Among 12 crystals of space group C2/m, which one has a maximum zone-centre phonon frequency without LO shift of 599.9 cm⁻¹ to within 20.0 cm⁻¹? I find out by calculating candidates one by one with PET-MAD-S 1.6, in UPET 0.3.1. For each candidate, the table gives its volume per atom from earlier calculations.

```
candidate    volume per atom (Å³)
NbW2Mo3                     16.16
ZrIn2F6                     19.41
Ti3Mo5                      15.86
Ti4CN3                       9.73
Sr2Ta2GaIr4                 21.98
Y2Al3As2                    20.33
Hf3As4                      21.45
TiTa3C2                     13.64
Ba2GeSnF12                  14.48
Zr3HfN4                     12.03
SiSn3Se8                    25.41
Cd2Sb2O7                    15.60
```

For crystals of space group C2/m, earlier results show that a lower maximum zone-centre phonon frequency without LO shift mostly comes with a larger volume per atom. This guides my choice among the candidates. Beginning with Y2Al3As2, I get 282.8 cm⁻¹. The result stays under the target, so the next candidate should have a smaller volume per atom. For TiTa3C2, with 13.64 Å³, I get 703.1 cm⁻¹. From the last two results, a straight line points to a volume per atom of about 15.28 Å³. I take Cd2Sb2O7, whose volume per atom of 15.60 Å³ is the closest remaining, and get 856.4 cm⁻¹. With Cd2Sb2O7 the value moved the wrong way, which shows that volume per atom is not the only factor. I carry on. To bring the value down I take ZrIn2F6, whose volume per atom of 19.41 Å³ is larger. It yields 590.3 cm⁻¹. The search is complete after four runs, since this is the crystal sought.